## Which of the crystals of space group Pmma has the Debye temperature we want

The goal: among 16 crystals of space group Pmma, find a Debye temperature of 339.18 K. Within 10.00 K is fine. The Debye temperature comes from PBEsol, run in VASP 6.6.1, candidate by candidate. Here is what earlier calculations give for the mean nearest-neighbour distance of each candidate.

<table>
<tr><th>candidate</th><th>mean nearest-neighbour distance (Å)</th></tr>
<tr><td>VPt</td><td>2.651</td></tr>
<tr><td>ScTi</td><td>2.886</td></tr>
<tr><td>GeSn</td><td>2.590</td></tr>
<tr><td>SrCa</td><td>3.975</td></tr>
<tr><td>SiGe</td><td>2.383</td></tr>
<tr><td>RuW</td><td>2.675</td></tr>
<tr><td>CoPt</td><td>2.579</td></tr>
<tr><td>FeNi2Pt</td><td>2.465</td></tr>
<tr><td>OsRe</td><td>2.686</td></tr>
<tr><td>TaPt</td><td>2.776</td></tr>
<tr><td>PtW</td><td>2.734</td></tr>
<tr><td>CdAu</td><td>2.902</td></tr>
<tr><td>MgZn</td><td>2.801</td></tr>
<tr><td>VWB4</td><td>1.928</td></tr>
<tr><td>ScInN2</td><td>2.128</td></tr>
<tr><td>ZnCdSnO4</td><td>2.033</td></tr>
</table>

We look at earlier results for crystals of space group Pmma. Those with a larger mean nearest-neighbour distance mostly show a lower Debye temperature. So we choose with that in mind.

The first run is SrCa, and it gives 176.76 K. The value is too low, so we move to a smaller mean nearest-neighbour distance. We take CdAu (2.902 Å) and get 161.54 K. The result for CdAu moved away from the target. That goes against the rule of thumb. So the mean nearest-neighbour distance isn't all that counts. We keep going. Because the result is too low, we move to a smaller mean nearest-neighbour distance and choose SiGe (2.383 Å). Its result is 450.27 K. Put a straight line through the last two results. It puts the target at a mean nearest-neighbour distance of about 2.583 Å. Of those left, CoPt comes closest, at 2.579 Å. It gives 335.46 K. This crystal fits. The search ends here.